The question was which of these 9 crystals that contain arsenic has a minimum direct gap of 1.4 eV, give or take 0.1 eV. I ran the candidates one by one with LDA in Quantum ESPRESSO. I didn't relax the structures with the method used here. They had been relaxed with r2SCAN beforehand. These are the known mean atomic masses of the candidates:

| candidate | mean atomic mass (u) |
|---|---|
| MgSiAs2O8 (Amm2) | 27.5 |
| As3N5 (Imm2) | 36.9 |
| AlBAs2 (R3m) | 46.9 |
| GaAlAs2 (R3m) | 61.6 |
| Al3As2P (Imm2) | 43.6 |
| Al6AsP5 (Cm) | 32.6 |
| Al3Ga2AsP4 (R3m) | 41.9 |
| Au3AsSe3 (R3c) | 129.0 |
| Al4As3P (R3m) | 45.5 |

I chose by mean atomic mass. In earlier results for crystals that contain arsenic, crystals with a higher mean atomic mass mostly have a smaller minimum direct gap.

AlBAs2 came first, with a result of 0.6 eV. That is too low, so I picked a crystal with a lower mean atomic mass: MgSiAs2O8, at 27.5 u. It gave 2.3 eV. A straight line through the last two results puts the target at a mean atomic mass of about 37.8 u. Of those left, As3N5 comes nearest, at 36.9 u. It gave 1.7 eV. From the last two results, a linear estimate suggests a mean atomic mass of about 41.6 u. So I ran Al3Ga2AsP4, whose mean atomic mass of 41.9 u is closest. That gave 1.4 eV. Al3Ga2AsP4 comes out at 1.4 eV, which meets the target. That took four runs.